I search for the shear strain between [100] and [001] that brings the mean nearest-neighbour distance of TaAlO4 (Cmmm) to 1.920 Å ± 0.001 Å, calculating with WC in SIESTA 5.4.2. I can run calculations only at the following settings: 0, +1.8, +3.6 and +5.4 %.

Starting at +1.8 %, I get 1.936 Å. The value is above the target. To find the direction, I run a second point at 0 %, which gives 1.945 Å.

The linear estimate from the last two runs is about +5.0 %. I run the closest setting, +5.4 %, and get 1.920 Å. This meets the target within the tolerance, which ends the search after three runs.